### A screen of crystals of space group I4mm by Fermi velocity

Using PBEsol in GPAW 26.7.0, we calculate the Fermi velocity of 10 crystals of space group I4mm one by one until one reaches 3.69 ×10⁵ m/s, within 0.30 ×10⁵ m/s. The table below lists the volume per atom of each candidate, taken from earlier calculations.

```
candidate,volume per atom (Å³)
GaMoAs,15.0
AlWAs,14.9
FeCoNi,10.8
GaCuSn,17.9
AlCuSn,17.6
PtMoSi,14.2
InNiSi,15.6
YZnPt,18.6
InCuSn,20.1
SnP,21.6
```

For crystals of space group I4mm, previous results suggest a simple guide: where the volume per atom is larger, the Fermi velocity is mostly higher as well. The candidates are picked with this in mind.

The first candidate is AlWAs, with a Fermi velocity of 4.22 ×10⁵ m/s.

Because this is too high, we try PtMoSi, which has a smaller volume per atom (14.2 Å³), and obtain 3.80 ×10⁵ m/s.

This crystal is the one that was looked for, so the search ends here.